The target is a maximum zone-centre phonon frequency without LO shift of 286.46 cm⁻¹ for Al6CuPt2 (I4/mmm), with a tolerance of 0.60 cm⁻¹. The setting to be varied is the biaxial strain in the (001) plane. All runs use EAM in LAMMPS. Runs are possible at -0.75, 0, +0.75 and +1.5 %, and at no other setting.

A first calculation at 0 % yields 290.80 cm⁻¹. The result lies too high. A single run cannot tell us the direction. A second run at +0.75 % gives 286.84 cm⁻¹. The target of 286.46 cm⁻¹ is thus met. The search required two runs.